For 14 crystals of space group Immm that contain oxygen, a Debye temperature of 400.03 K is sought, within 20.00 K. One candidate at a time is calculated, using SevenNet-0 in SevenNet.

Earlier work provides volume per atom for each candidate, as listed in the following table.

<table>
<tr><th>candidate</th><th>volume per atom (Å³)</th></tr>
<tr><td>SiGeSn2O8</td><td>10.69</td></tr>
<tr><td>Sc2TaNbO8</td><td>12.29</td></tr>
<tr><td>Nb3VO8</td><td>12.18</td></tr>
<tr><td>VSn3O8</td><td>12.00</td></tr>
<tr><td>Sr2MnO3</td><td>15.69</td></tr>
<tr><td>NbVSn2O8</td><td>12.12</td></tr>
<tr><td>LuTa2AlO8</td><td>11.80</td></tr>
<tr><td>ZrTi2RuO8</td><td>11.44</td></tr>
<tr><td>Y2TaAs3O</td><td>21.69</td></tr>
<tr><td>HfSi2GeO8</td><td>9.66</td></tr>
<tr><td>Li2Ag2SO</td><td>18.04</td></tr>
<tr><td>HfSiSn2O8</td><td>11.46</td></tr>
<tr><td>Hf2TiO6</td><td>10.39</td></tr>
<tr><td>TiRu2GeO8</td><td>10.63</td></tr>
</table>

It has been found for crystals of space group Immm that contain oxygen that, where the volume per atom is larger, the Debye temperature is mostly lower. This guides the search. The search begins with HfSi2GeO8. It gives 698.89 K. Too high a value is found. Next comes Li2Ag2SO, whose volume per atom is larger, at 18.04 Å³. The result is 218.53 K. The last two results are joined by a straight line. It meets the target near a volume per atom of 14.87 Å³. So Sr2MnO3 is taken, at 15.69 Å³, and gives 389.59 K. The target of 400.03 K is met by this crystal. The search stops here.